The question is which biaxial strain in the (001) plane brings the in-plane stress of ZrCS (C2/m) to -2.925 GPa, within 0.400 GPa. Runs with PBE in GPAW 26.7.0 are used to find it. Only the settings -2, -1, +1 and +2 % are accessible in the calculations.

A first calculation is made at -1 %. It yields -1.933 GPa. It is known that more stretching needs more tensile stress. With the current value too high, this fixes the side on which the next setting lies. The run at -2 % gave -3.886 GPa. The target of -2.925 GPa lies between the results for -2 % and -1 %. These two settings are neighbours among those available. Neither result lies within the tolerance. The closer of the two is -2 %, with -3.886 GPa. A straight line between the two results reaches the target at about -1.5 %.